Target: a minimum direct gap of 1.738 eV, within 0.070 eV. Candidates: 14 crystals that contain titanium. Each is calculated in turn with PBEsol, using Quantum ESPRESSO.

The mean nearest-neighbour distance of each candidate is known from earlier calculations and listed below.

| candidate | mean nearest-neighbour distance (Å) |
|---|---|
| LaTiAlPbO6 (F-43m) | 2.0696 |
| HfTiO4 (R-3m) | 2.0885 |
| CaTi2GeO6 (Fm-3m) | 2.0798 |
| MgTiN2 (I-42d) | 1.9628 |
| TiSiO4 (F-43m) | 1.6543 |
| TiNiSi (half-Heusler) | 2.3886 |
| Sc3Ti2N3O4 (I-4m2) | 1.9710 |
| Ti4Pb2O9F2 (C2/m) | 1.9831 |
| ZrTiGe2O6 (Fm-3m) | 2.1079 |
| HfTiO4 (Pmc2_1) | 1.8931 |
| Hf2TiSiO8 (Cmm2) | 1.8919 |
| TiSi3C4 (Amm2) | 1.9025 |
| Zr3TiO8 (P-4m2) | 2.0263 |
| TiS2 (I-42d) | 2.2592 |

Since earlier results for crystals that contain titanium mostly pair a larger mean nearest-neighbour distance with a smaller minimum direct gap, the search is guided by the mean nearest-neighbour distance.

First candidate: HfTiO4 (R-3m), with 1.840 eV. Since the value is too high, the next candidate has a larger mean nearest-neighbour distance: ZrTiGe2O6, with 2.1079 Å. Result: 1.690 eV. With this result the target 1.738 eV is met, and this crystal is the answer.